Of 12 films with (100) faces that contain selenium, the aim was to identify one with an electron affinity of 4.353 eV, to within 0.100 eV. The electron affinity was obtained with HSE06 in VASP, candidate by candidate. Prior to these calculations, r2SCAN had been used to relax the crystal structures. For each candidate, the band gap from earlier calculations is collected in the table below.

| candidate | crystal structure | film | band gap (eV) |
|---|---|---|---|
| SnPb2Se3(100) | Immm | 4.3 Å | 1.99 |
| GaTlSe2(100) | I4/mcm | 15.9 Å | 1.28 |
| In2AgAsSe2(100) | I-4m2 | 8.5 Å | 0.52 |
| NaCuSe(100) | P4/nmm | 10.1 Å | 1.11 |
| Ga2AgAsSe2(100) | I-4m2 | 8.0 Å | 0.41 |
| Ag2HgGeSe4(100) | I-42m | 8.8 Å | 1.07 |
| Cd2TeSe(100) | P4/nmm | 8.3 Å | 1.72 |
| PbSe2(100) | I4/mcm | 12.8 Å | 0.52 |
| LaCuSeO(100) | P4/nmm | 8.0 Å | 2.35 |
| In2CuAsSe2(100) | I-4m2 | 8.4 Å | 0.81 |
| ThSeO(100) | P4/nmm | 8.0 Å | 2.66 |
| CuBiSeO(100) | P4/nmm | 3.9 Å | 1.16 |

Among films with (100) faces that contain selenium, earlier results had shown that a larger band gap was mostly accompanied by a smaller electron affinity. I used this to choose the next candidate. The search began with Cd2TeSe(100), which gave 3.619 eV. The result was too low. A candidate with a smaller band gap was therefore chosen, CuBiSeO(100) at 1.16 eV, and it gave 3.175 eV. Contrary to the rule of thumb, CuBiSeO(100) moved the result away from the target. The band gap evidently did not decide the outcome on its own, and the search went on. As the result lay below the target, In2AgAsSe2(100) was taken next for its smaller band gap of 0.52 eV, and it gave 4.513 eV. As the result lay above the target, In2CuAsSe2(100) was taken next for its larger band gap of 0.81 eV, and it gave 4.376 eV. This was the crystal that had been sought, and the search ended there.